Search for the pressure that gives VCoSe4 (Cmmm) the wanted mean nearest-neighbour distance

At which pressure does the mean nearest-neighbour distance of VCoSe4 (Cmmm) reach 2.297 Å, within 0.003 Å? This was determined with AM05 calculations in VASP. Runs are restricted to 0, 2.5, 5, 7.5 and 10 GPa.

At 0 GPa, the initial value is 2.352 Å. Given that pressure usually brings the atoms closer together, and that the value so far is too high, the next setting is 2.5 GPa. It gives 2.332 Å. Next, 7.5 GPa is chosen as the available setting nearest to 6.9 GPa, where a straight line through the last two results meets the target. It gives 2.298 Å. With this value inside the tolerance, the search is complete.

For reference, the runs discussed above are summarized below in chronological order.

```
pressure (GPa)  mean nearest-neighbour distance (Å)
0                                             2.352
2.5                                           2.332
7.5                                           2.298
```